The question is which strain along [100] under uniaxial stress brings the density of Si8Ge7C (Amm2) to 3.974 g/cm³, within 0.005 g/cm³. It is answered with PET-MAD-S 1.6 in UPET 0.3.1. Values are available at -2, -1, 0, +1 and +2 %. Other settings have no entries.

Run 1 is at 0 %. The result is 3.937 g/cm³.

The current value is too low. The next setting is −1 %, because stretching a crystal usually lowers its density. The result is 3.959 g/cm³.

By a straight line through the last two points, the target lies at about −1.7 %. Nearest setting: −2 %. Result: 3.982 g/cm³.

No setting meets the target. −2 % and −1 % are neighbours, and the target of 3.974 g/cm³ lies between their results. Neither result is within the tolerance. The closest is −2 %, with 3.982 g/cm³. A straight line between the two results reaches 3.974 g/cm³ at about −1.7 %.